# Selection from crystals of space group P-4m2 that contain selenium for a given formation energy

Goal: among 10 crystals of space group P-4m2 that contain selenium, one with a formation energy of −0.5390 eV/atom, within 0.0200 eV/atom. Candidates run one by one with HSE06 in the unnamed code. Volume per atom for each candidate, from earlier calculations:

```
candidate    volume per atom (Å³)
HgPbSe2                    34.595
Cd2SeO                     21.438
Zn2SeO                     16.634
Zn2SeS                     21.516
Al3CuP2Se2                 21.197
In3AgAs2Se2                28.408
LiGa3As2Se2                23.133
Ga3CuP2Se2                 21.250
InCuSe2                    24.829
Al3AgAs2Se2                23.914
```

For crystals of space group P-4m2 that contain selenium, earlier results link a larger volume per atom mostly to a higher formation energy, which guides the next choice.

Start with HgPbSe2. Its formation energy is −0.3158 eV/atom. The result is too high, so In3AgAs2Se2 follows, its volume per atom smaller at 28.408 Å³. Result −0.4497 eV/atom. Linear estimate from the last two results: volume per atom about 24.282 Å³. Closest remaining is Al3AgAs2Se2, at 23.914 Å³, giving −0.6805 eV/atom. The last two results, joined by a straight line, reach the target at a volume per atom of approximately 26.669 Å³. The next candidate is therefore InCuSe2 (24.829 Å³), giving −0.5945 eV/atom. The search ended without a match after four runs. From the results so far and the search rule, the wanted crystal should have a volume per atom between 24.829 Å³ and 28.408 Å³, but no untried candidate falls in that range. The closest result was that of InCuSe2, at −0.5945 eV/atom.